Problem: which of 15 crystals of space group R-3m has a mean nearest-neighbour distance of 2.01 Å, within 0.04 Å? We calculate the mean nearest-neighbour distance one candidate at a time, with LDA in Quantum ESPRESSO 7.5.

Each candidate's mean atomic mass is given below. These values are known before the search begins.

```
candidate,mean atomic mass (u)
ScAlCO,25.0
NbMo,94.4
Ti3TaCo12,64.5
TaWN,126.3
Ti3NbN4,36.6
Sb,121.8
Rh,102.9
LaAlH6,21.5
MgHgO2,64.2
YTlTe2,137.1
YTlSe2,112.8
YInN2,57.9
YPt3B,137.0
YTlS2,89.4
KTlO2,68.9
```

Earlier results give us a guide for crystals of space group R-3m. The mean atomic mass and the mean nearest-neighbour distance mostly rise together in them. So a higher mean atomic mass points to a larger mean nearest-neighbour distance. The search begins with Ti3TaCo12, which gives 2.47 Å. We are above the target. We therefore move to a lower mean atomic mass. The candidate LaAlH6 has 21.5 u and gives 1.81 Å. We draw a straight line through the last two results. It reaches the target near a mean atomic mass of 34.5 u. The closest candidate left is Ti3NbN4 (36.6 u), which gives 2.10 Å. The linear estimate gives a mean atomic mass of 31.9 u. The best match left is ScAlCO, at 25.0 u. The calculation gives 1.97 Å. This is within the tolerance. So this crystal is the one we were looking for.